At which strain along [1-100] under uniaxial stress does the volume per atom of WMoTe2Se2 (P-6m2) come to 24.173 Å³, within 0.020 Å³? Calculations with rVV10 in the unnamed code are used to answer this. Runs can be performed at 0, +0.75, +1.5 and +2.25 %, and at no other setting.

Run 1 is made at 0 % and gives 23.852 Å³. It is known that stretching a crystal usually gives it more volume. As the value was too low, the search moved to +1.5 %, and the result was 24.058 Å³.

Linear estimation from the last two runs places the target near +2.34 %. The closest available setting, +2.25 %, gives 24.162 Å³. The result agrees with the target of 24.173 Å³ within the tolerance, so no further runs were made.